**On the choice of biaxial strain in the (001) plane that gives ZrWO5 (Pm) a desired mean nearest-neighbour distance**

For ZrWO5 (Pm), the aim is to find the biaxial strain in the (001) plane at which the mean nearest-neighbour distance comes to 1.899 Å within 0.001 Å. Calculations with rev-vdW-DF2, carried out in CP2K, settle the matter. The search is confined to the settings -1, 0, +1 and +2 %, since these are the only ones at which a run can be made.

A first calculation at 0 % yields 1.896 Å. It is known that stretching a crystal usually moves its atoms apart. With the current value too low, this fixes the side on which the search must continue, and the run with +2 % returned 1.902 Å. On a linear estimate based on the last two runs the target lies at roughly +1.0 %. Of the settings available, +1 % comes closest, and there the result is 1.899 Å. This meets the target 1.899 Å within the tolerance, which concludes the search after three runs.